This report follows a search among 12 films with (010) faces. The target is a minimum direct gap of 0.610 eV within 0.090 eV, and we calculate each candidate with PBEsol in VASP.

For each candidate, the mean nearest-neighbour distance is already known from earlier calculations:

| candidate | crystal structure | film | mean nearest-neighbour distance (Å) |
|---|---|---|---|
| MgZnO2(010) | C2/m | 6.0 Å | 1.99 |
| ScAlN2(010) | Pmmn | 4.4 Å | 2.06 |
| GeSnS2(010) | Cm | 7.8 Å | 2.49 |
| GaIn3P4(010) | Cm | 8.1 Å | 2.43 |
| TaAlO4(010) | Pbcn | 11.3 Å | 1.84 |
| AlGaInSb3(010) | Cm | 19.9 Å | 2.68 |
| AlGaInN3(010) | Cm | 14.7 Å | 1.92 |
| AlGa3As2P2(010) | Cm | 7.9 Å | 2.36 |
| ZrGeO4(010) | P2_1/c | 9.3 Å | 1.87 |
| Cd2Pb3Se5(010) | C2/m | 6.0 Å | 2.76 |
| CdSb(010) | Pbca | 12.4 Å | 2.79 |
| V2CdO6(010) | C2/m | 3.6 Å | 1.74 |

For films with (010) faces, earlier results show that the minimum direct gap mostly falls as the mean nearest-neighbour distance rises, with a larger mean nearest-neighbour distance giving a smaller minimum direct gap. This steers the search.

Our first calculation, for GeSnS2(010), yields a minimum direct gap of 0.933 eV. The last value lies above the target, so the next candidate needs a larger mean nearest-neighbour distance. We choose Cd2Pb3Se5(010) (2.76 Å), which gives 1.192 eV. This time the rule of thumb fails: Cd2Pb3Se5(010) moves the result away from the target. We keep in mind that mean nearest-neighbour distance is not all that counts and go on. We are above the target and move to a larger mean nearest-neighbour distance: CdSb(010), at 2.79 Å, yields 0.613 eV. This crystal meets the criterion, and the search closes.